This search covers 12 crystals of four elements. We seek an effective electron mass of 0.132 mₑ within 0.020 mₑ. Each candidate is calculated in turn with PBE in the unnamed code. The band gap of the candidates, from earlier calculations, is listed below.

| candidate | structure | band gap (eV) |
|---|---|---|
| SiGe2Sn3N8 | Cm | 0.4 |
| Ca2YInTe5 | P2_1 | 0.8 |
| BaZnSeO | Pm | 1.0 |
| SrSn2PbO6 | Pmn2_1 | 1.2 |
| Na4MgTe2Cl2 | I4/mmm | 0.7 |
| BaSr2Ti3O9 | P-3m1 | 1.8 |
| Li2NbSbO6 | R-3 | 2.7 |
| Li4Ag4SO3 | Imm2 | 1.1 |
| Zn2Cr3AlS8 | R-3m | 0.4 |
| Ti2GeSnO8 | Immm | 1.5 |
| LaLu2BiO6 | P-3m1 | 1.3 |
| HfSi2SnO8 | Cmmm | 2.6 |

In earlier results for crystals of four elements, a larger effective electron mass mostly comes with a larger band gap. Candidates are chosen with this in mind.

For Ti2GeSnO8, the first candidate, the effective electron mass is 0.547 mₑ. This is too high, so a crystal with a smaller band gap is next: SiGe2Sn3N8, with 0.4 eV. It gives 0.130 mₑ. This crystal matches the target of 0.132 mₑ. No further candidates are needed.